The aim is to locate the biaxial strain in the (11-20) plane for which the density of ZrB2 (P6/mmm) comes to 6.043 g/cm³ within 0.010 g/cm³, using PBE in CP2K. We can run the calculation at -2.4, -1.6, -0.8 and 0 % and at no other setting.

The search begins at -0.8 %, which gives 6.119 g/cm³.
Because stretching a crystal usually lowers its density, a result that is too high points toward 0 %. Running that setting gives 6.037 g/cm³.
The result is within the tolerance, which ends the search after two runs.
Between the runs, an interpolation puts the exact value of 6.043 g/cm³ at roughly -0.059 %.